The study seeks the isotropic strain at which MgB2 (I4/mmm) has a volume per atom of 11.03 Å³, within 0.04 Å³. We run PBE in the unnamed plane-wave code to find it. Runs are available at 0, +2.75, +3.03 and +3.85 % and at no other setting.

Our first run uses 0 % and returns 10.07 Å³. With the value too low, the study turns to the side that the physics favours, because a stretched lattice has more volume per atom. It runs +3.03 % and obtains 11.01 Å³. The result lies within the tolerance, which ends the search after two runs.